Out of 11 crystals of space group I4mm, the search looks for one with a net spin moment per atom of 1.2 μB ± 0.1 μB. Each candidate is calculated in turn with r2SCAN in VASP. Structural relaxation was carried out separately, with PBEsol, before the properties were computed. For reference, the densities of states near the Fermi level of the candidates, taken from earlier calculations, are as follows.

| candidate | DOS within 0.2 eV of the Fermi level (states/eV per atom) |
|---|---|
| SmInRh2Bi | 1.1 |
| EuPtGe3 | 0.6 |
| Al4CoNiPt2 | 0.3 |
| CoNiCu | 0.7 |
| ZrHfCrN3 | 0.3 |
| CoNi2Mo2 | 0.8 |
| ScMn2AlAs | 0.5 |
| SmMn2AlAs | 1.4 |
| Hf2Ti2CrN5 | 0.5 |
| Co3IrRu | 1.0 |
| HfRuPb2O6 | 0.3 |

For crystals of space group I4mm, earlier results indicate that density of states near the Fermi level and net spin moment per atom mostly rise together. Candidates with a higher density of states near the Fermi level are therefore expected to have a larger net spin moment per atom.

The search starts with SmMn2AlAs, which gives 2.2 μB. As the result exceeds the target, the next candidate should have a lower density of states near the Fermi level. CoNi2Mo2, with 0.8 states/eV per atom, yields 0.4 μB. The straight line through the two most recent results reaches the target at a density of states near the Fermi level of about 1.1 states/eV per atom. SmInRh2Bi, whose density of states near the Fermi level of 1.1 states/eV per atom is nearest, yields 1.2 μB. This crystal is the one that was sought, and the search ends here.